# Lattice parameter a of SiO2 (rutile) as a function of share of O replaced by N

The task is to locate the share of O replaced by N for which the lattice parameter a of SiO2 (rutile) equals 4.249 Å, with a tolerance of 0.002 Å. All runs use PBE in GPAW 26.7.0. Calculations are available only at 0, 6.25, 12.5 and 25 %, so the question can be answered only for these settings.

For the first run, at 12.5 %, the value obtained is 4.267 Å. A second run at 25 % serves to find the direction, as the first value is too high. This run yields 4.282 Å.

The previous step was in the wrong direction. A run on the opposite side, at 0 %, yields 4.250 Å. This lies within the tolerance, and the search ends.